Locating a crystal with a chosen minimum direct gap among crystals of space group P-4m2

Among 8 crystals of space group P-4m2, we seek one whose minimum direct gap equals 1.0 eV within 0.1 eV. The minimum direct gap is computed with PBEsol+D3(BJ) in GPAW, for a single candidate per run.

For every candidate, the mean atomic mass is known beforehand. It is given in the following table.

| candidate | mean atomic mass (u) |
|---|---|
| GaAl3N4 | 25.84 |
| GeSiC2 | 31.18 |
| GaAlP2 | 39.66 |
| AlInP2 | 50.94 |
| GeSnC2 | 53.84 |
| Zn2TeSe | 84.33 |
| Cd2TeSe | 107.85 |
| GaInP2 | 61.62 |

Among crystals of space group P-4m2, a higher mean atomic mass mostly goes with a smaller minimum direct gap, as earlier results show. We use this to choose which candidate to calculate.

The first calculation, for GaAl3N4, gives 3.3 eV.

Too high. The next candidate should have a higher mean atomic mass, so we take Cd2TeSe, whose mean atomic mass is 107.85 u. Result: 0.5 eV.

Joining the two latest results by a straight line, we expect the target near a mean atomic mass of 93.21 u. We take Zn2TeSe, whose mean atomic mass of 84.33 u is nearest, and obtain 1.0 eV.

That meets the target of 1.0 eV, so the search stops with this crystal.